**Determination of the pressure at which Zr2TiO6 (P-3m1) attains a specified lattice parameter a**

Calculations with PBE in VASP are used to establish the pressure that gives Zr2TiO6 (P-3m1) a lattice parameter a of 3.564 Å, to within 0.003 Å. Runs are limited to the following settings: 0, 3, 6 and 12 GPa.

The search is begun at 0 GPa, where 3.579 Å is found. So far the value is too high. It is known that pressure usually shortens the lattice parameters, and the search is therefore moved to 3 GPa, where 3.565 Å results. The target of 3.564 Å is thus reached within the tolerance, and the search ends here.